This section seeks the strain along [110] under uniaxial stress at which TiN (rock salt) attains a volume per atom of 9.214 Å³, to within 0.009 Å³, using PBEsol as implemented in GPAW. Calculations are available only at -3.6, -2.4, -1.2 and 0 %, so the answer can be given only in terms of these settings.

The first run, at 0 %, gives 9.330 Å³. The present value is too high. Given that stretching a crystal usually gives it more volume, the appropriate step is towards −1.2 %, and the run at that setting returned 9.273 Å³. A linear estimate from the two latest runs gives about −2.4 % for the target, and the nearest available setting, −2.4 %, produces 9.215 Å³. With this value inside the tolerance, the search is complete, having taken three runs in total.